### Which of the crystals that contain zirconium has the wanted formation energy

This page tracks a search among 12 crystals that contain zirconium. The goal is a formation energy of -2.5042 eV/atom, give or take 0.1000 eV/atom. Candidates are calculated one by one with PBEsol in VASP. Earlier calculations give the volume per atom of each candidate. The table below lists them.

```
candidate    structure  volume per atom (Å³)
ZrRuO4          I4_1md                  11.5
ZrPtSi2         Pmc2_1                  16.2
Sr2ZrPbO6        Fm-3m                  14.6
Zr10AlSnPb6      P-31m                  22.0
Sr4ZrHf3O12       P4/m                  13.5
BaZr2PbO6         I4mm                  14.6
ZrTa3Si4          Pmm2                  16.1
ZrHfC2            R-3m                  12.5
ZrTa2Ga9          C2/m                  15.8
NaYZr2O6          Pmm2                  14.6
BaCaZrHfO6          Pm                  13.9
ZrCo6Si2Pb4      P-6m2                  15.2
```

Earlier results for crystals that contain zirconium show a trend. Those with a larger volume per atom mostly have a higher formation energy. We use this to guide the choice. We start with Sr4ZrHf3O12. The result is -3.4805 eV/atom. Since the value is too low, we look for a larger volume per atom. ZrCo6Si2Pb4 has 15.2 Å³. It gives 0.0882 eV/atom. A straight line through the last two points hits the target near a volume per atom of 14.0 Å³. The best remaining match is BaCaZrHfO6, at 13.9 Å³. Its result is -3.4112 eV/atom. The result is below the target. The next candidate should have a larger volume per atom. We take Sr2ZrPbO6, whose volume per atom is 14.6 Å³, and get -2.5477 eV/atom. The result is close enough to the target. So this crystal is the one we wanted.